Finding the volume per atom at which TlCl (CsCl type) reaches a target pressure

For TlCl (CsCl type), we look for the volume per atom that gives a pressure of −5.3 GPa within 0.3 GPa. Each run is a calculation with LDA in VASP 6.6.1. Runs are available at 24.705, 24.8, 25.201, 25.261, 27.298, 28.179, 30.999 and 33.372 Å³ and at no other settings.

The run at 24.8 Å³ serves as a starting point and gives 0.7 GPa. It is known that a smaller volume means a higher pressure. With the present value too high, the search therefore continues with 28.179 Å³, and the result is −3.2 GPa. According to a straight line through the last two points, the target lies at roughly 29.998 Å³. At 30.999 Å³, the nearest available setting, the value is −4.5 GPa. A linear estimate from the last two runs places the target near 32.734 Å³. We therefore run at 33.372 Å³, the closest setting available, and obtain −5.2 GPa. With this value the target of −5.3 GPa is met within the tolerance, and the search is finished.